For BN (P6_3/mmc), the strain along [1-100] under uniaxial stress is varied until the calculated band gap equals 3.439 eV within 0.008 eV. All runs use rev-vdW-DF2 in Quantum ESPRESSO. Calculations are available only at the following settings: -1.5, 0, +1.5 and +3 %.

The starting point is 0 %. The result there is 3.497 eV. With the value too high and only one run available, the correct direction is unknown. A run at +3 % gives 3.370 eV.

From a straight line through the previous two points, the target should be reached at roughly +1.4 %. The next run, at +1.5 %, gives 3.437 eV. This meets the target: at +1.5 %, the value is 3.437 eV. In total, three runs were required.